**Setting the density of CaMg2Bi2 (P-3m1) by biaxial strain in the (0001) plane**

Target: a density of 5.591 g/cm³ for CaMg2Bi2 (P-3m1), to within 0.006 g/cm³, by varying the biaxial strain in the (0001) plane. Calculations were done with r2SCAN in VASP. The settings open to us are limited to -0.5, 0, +0.5 and +1 %.

We started at +1 %, which gives 5.516 g/cm³. Stretching a crystal usually lowers its density, as is well established. With the value too low, the search moves to 0 % and obtains 5.595 g/cm³. Close enough to 5.591 g/cm³, so the search is complete.